Using SevenNet-0 in SevenNet 0.13.0, we determine the shear strain between [0001] and [1-100] at which La5YO9 (P3m1) attains a mean nearest-neighbour distance of 2.3937 Å, to within 0.0008 Å. We compute this quantity only at 0, +2.25, +4.5 and +6.75 %.

A first calculation at +2.25 % gives 2.3990 Å.

This is too high, and a single run does not show which way to go, so we add a second run at +4.5 %, which gives 2.3939 Å.

The result meets the tolerance, and no further runs are needed.